The task is to find the thickness of a film with (001) faces at which TiO2 (rutile) has a surface energy of 1.439 J/m². A deviation of 0.010 J/m² is allowed. Each run uses r2SCAN in the unnamed plane-wave code. Settings in between cannot be run. The allowed settings are 5.8, 8.8, 11.7 and 14.6 Å.

The first run is at 11.7 Å. It gives 1.408 J/m². Too low so far. A single run cannot show the direction. We therefore try 5.8 Å, which gives 1.204 J/m².

The result drifted from the target. So we turn around and run at 14.6 Å. It gives 1.442 J/m². The tolerance is met. The search took three runs in total.